At which pressure does FeNiBP (Pm) reach a lattice parameter b of 3.1752 Å, within 0.0008 Å? This is answered with LDA calculations in SIESTA. Only the settings 0, 2, 4, 6 and 8 GPa are available for calculation.

Starting at 0 GPa, the result is 3.1830 Å.
The last result was too high. The relevant physical fact is that pressure usually shortens the lattice parameters. Accordingly, 2 GPa was chosen next. This run gave 3.1790 Å.
Drawing a straight line through the last two runs gives about 3.9 GPa. At 4 GPa, the nearest available setting, the result is 3.1751 Å.
The target is met within the tolerance. The search ends with this run.